We seek the biaxial strain in the (11-20) plane at which BaSi2 (CdI2 type) attains a mean nearest-neighbour distance of 2.716 Å to within 0.003 Å, determining it through MS1 calculations in VASP. In practice this question can only be addressed at -1.5, -0.75, 0, +0.75 and +1.5 %, since these are the only settings at which runs are possible.

At +0.75 %, the initial calculation yields 2.742 Å. The result so far was too high, and since stretching a crystal usually moves its atoms apart, the next run used 0 %, which gave 2.736 Å. Continuing in the same direction, the next run at -0.75 % returns 2.717 Å. This lies within the tolerance, and the search ended there.